This search looks for a crystal with an ionisation energy of 6.161 eV, within 0.090 eV, among 14 films with (100) faces. The ionisation energy is calculated with PBE in GPAW, one candidate at a time.

The following table lists the band gap of each candidate. These values come from earlier calculations.

| candidate | crystal structure | film | band gap (eV) |
|---|---|---|---|
| CaHfTeO2(100) | I4mm | 3.8 Å | 1.7 |
| Si2Sn(100) | I-4m2 | 8.3 Å, H-capped | 0.8 |
| AlGa2As3(100) | Imm2 | 10.2 Å | 0.9 |
| CdPb2As2(100) | Cmc2_1 | 9.0 Å | 0.4 |
| Si2Ge3Sn(100) | I-4m2 | 4.1 Å, H-capped | 1.4 |
| NaLaTi2O6(100) | I-42m | 10.9 Å | 2.5 |
| Na3HF2(100) | C2/m | 10.0 Å | 3.5 |
| Al3AsP2(100) | I-4m2 | 3.9 Å | 2.1 |
| NbCuO3(100) | C2/m | 7.6 Å | 1.4 |
| YTaO4(100) | P2_1 | 5.2 Å | 3.0 |
| YClO(100) | P4/nmm | 3.9 Å | 4.9 |
| CsPbBr3(100) | I4/mcm | 8.3 Å | 2.6 |
| Zn2CdS3(100) | I-4m2 | 3.9 Å | 2.4 |
| In3Sb2P(100) | I-4m2 | 4.5 Å | 0.7 |

Among films with (100) faces, a larger band gap mostly goes with a higher ionisation energy. The search uses this to choose the next candidate. The first candidate is Zn2CdS3(100). Its ionisation energy comes out as 5.962 eV. The value is too low. CsPbBr3(100) is calculated next, because its band gap of 2.6 eV is larger. The result is 6.106 eV. This crystal meets the tolerance. The search among candidates is complete.